The question is which of 13 crystals that contain germanium has a transverse speed of sound of 1.032 km/s, within 0.100 km/s. The transverse speed of sound is calculated for one candidate at a time with MACE-MPA-0 in MACE 0.3.16. Here is the mean nearest-neighbour distance for each candidate, taken from earlier calculations:

| candidate | structure | mean nearest-neighbour distance (Å) |
|---|---|---|
| CoPt3Si2Ge2 | Pm | 2.4135 |
| Ti2Ni2SiGe | Pmn2_1 | 2.4276 |
| Si5Ge4C | R3m | 2.2641 |
| GeSnPb2 | P-4m2 | 2.8146 |
| Co4PtGe | P-6m2 | 2.4321 |
| Zn4SiGeO8 | I-4 | 1.7942 |
| HfGe2SnO8 | C222 | 1.9503 |
| Cd2GeSnAsP3 | Pm | 2.4742 |
| GeSn3Pb4 | Cm | 2.8096 |
| HfSi2GeO8 | Pmmm | 1.8522 |
| Ti3TaSi2Ge2 | Pmmm | 2.6058 |
| CoPtGe2 | Pmn2_1 | 2.4243 |
| LiZnGe | P6_3mc | 2.6074 |

Earlier results for crystals that contain germanium suggest that a larger mean nearest-neighbour distance usually goes with a lower transverse speed of sound, and we use that to guide the choice.

First up is HfGe2SnO8, and its transverse speed of sound is 3.126 km/s. This is too high. Going to a larger mean nearest-neighbour distance leads to LiZnGe, at 2.6074 Å, which gives 1.867 km/s. Too high, so the next choice is GeSnPb2, whose mean nearest-neighbour distance is larger at 2.8146 Å. The result is 1.051 km/s. That is within tolerance, so this crystal is the answer to the search.